Task: find the strain along [11-20] under uniaxial stress at which the density of Mo2TeSeS2 (P3m1) reaches 6.71 g/cm³, within 0.01 g/cm³. Each run calculates the density with PBE+D3(BJ) in GPAW 26.7.0. Only the settings -2, -1, 0, +1 and +2 % are available for runs.

The first run, at 0 %, gives 6.62 g/cm³. With the value too low, the search moves toward −2 % because stretching a crystal usually lowers its density. That run gives 6.71 g/cm³. The result lies within the tolerance of the target, and the search stops after two runs.